**A target band gap among crystals that contain cadmium**

We ask which of 12 crystals that contain cadmium has a band gap of 3.6 eV, within 0.1 eV. We compute the band gap for one candidate at a time with HSE06@PBE in GPAW 26.7.0. All structures had been relaxed with PBEsol before these calculations. The mean atomic mass is already known for every candidate, as listed below.

```
candidate	mean atomic mass (u)
Mg2Zn3CdS6 (P3m1)	45.79
MgZnCd2F8 (Immm)	38.87
Mg2Cd2Te3Se (Fmm2)	91.90
ZnCd5Se6 (R3)	91.77
MgZnCdO3 (Imm2)	41.68
RbCdH2I3O (Cc)	74.57
MgZn2CdS4 (Cm)	49.46
Mg3CdS4 (Amm2)	39.20
Cd6Te5Se (P3m1)	115.95
ZnCdSeS (Pm)	72.21
Cd8Te6SeS (Cm)	110.99
Zn3CdSe3S (R3m)	72.19
```

In earlier results for crystals that contain cadmium, a higher mean atomic mass usually accompanies a smaller band gap. Candidates are chosen with this in mind.

The search begins with Mg2Zn3CdS6. Its band gap is 2.9 eV.

The result is too low. We therefore pick a crystal with a lower mean atomic mass: MgZnCd2F8, at 38.87 u. It gives 5.7 eV.

A linear estimate from the last two results suggests a mean atomic mass near 44.06 u. The closest remaining candidate is MgZnCdO3, with 41.68 u. Its result is 2.3 eV.

Since the value is below the target, we try Mg3CdS4, with a lower mean atomic mass of 39.20 u. This gives 3.6 eV.

With this result inside the tolerance, the search identifies this crystal and stops.